To find the share of N replaced by C at which the volume per atom of Ta5NbN3 (Cm) comes to 13.60 Å³ (within 0.02 Å³), I did a series of PBE calculations with the unnamed code. Runs are possible at 0, 33.3, 66.7 and 100 % and at no setting in between.

First I tried 0 % and got 13.48 Å³.

After the first result came back too low at an end of the range, the search could only go one way. 66.7 % was next in line and returned 13.79 Å³.

A linear estimate from the last two runs gives about 26 %. Running at 33.3 %, the nearest setting available, gave 13.61 Å³.

With that, the target of 13.60 Å³ is met within the tolerance, and the search is done.